**SnSe (rock salt): search over share of Sn replaced by Pb for a target lattice parameter a**

The question was at which share of Sn replaced by Pb the lattice parameter a of SnSe (rock salt) came to 5.9465 Å, within 0.0080 Å. This was answered by PET-OMAD-S calculations in UPET 0.3.1. We could run the calculations at 0, 25, 50, 75 and 100 %, and at no other settings.

The series began at 25 %, with a result of 5.9889 Å. Since the value was too high and one run gave no direction, the next run was placed at 50 %. Result: 6.0313 Å. The change went away from the target. Reversed to 0 %, which gave 5.9464 Å. The search ended here, since the result was inside the tolerance. Total: three runs.